Our target is a Young's modulus of 126.7 GPa, with a tolerance of 5.0 GPa. The candidates are 14 crystals of space group Cm that contain oxygen. We compute their Young's moduli one by one with SevenNet-l3i5 in SevenNet. Earlier calculations give the volume per atom of each candidate. The table below lists these values.

```
candidate    volume per atom (Å³)
ScZn2Al3O8                 10.568
Rb6AlInO6                  21.866
La2SiGeO7                  15.588
Zn2CdNiO4                  13.421
ZnSiO3                     10.757
MgZnO2                     12.329
GdGa2InO6                  13.001
Sc2ZrSiO7                  13.519
Sc2SiGeO7                  12.325
W3Ge2SnO15                 12.345
InPN2O                     13.721
Y2SiGeO7                   13.979
Mg2Ti3SnO10                12.151
MgZnCd4O6                  15.322
```

Among crystals of space group Cm that contain oxygen, a larger volume per atom mostly goes with a lower Young's modulus. This is known from earlier results. It helps us choose the next candidate.

We start with MgZnCd4O6. The calculation gives 71.1 GPa. The last result lies below the target. We pick Mg2Ti3SnO10, since its volume per atom of 12.151 Å³ is smaller. Its result is 164.7 GPa. From the last two points, a straight line predicts a volume per atom of roughly 13.438 Å³. The nearest remaining crystal is Zn2CdNiO4, with 13.421 Å³. It yields 51.3 GPa. We draw a straight line through the last two results. It reaches the target near a volume per atom of 12.577 Å³. The closest candidate left is W3Ge2SnO15 (12.345 Å³), which gives 171.4 GPa. A straight line through the last two results puts the target at a volume per atom of about 12.745 Å³. Of the remaining crystals, GdGa2InO6 comes nearest, with 13.001 Å³. It gives 125.7 GPa. This is within the tolerance. So this crystal is the one we were looking for.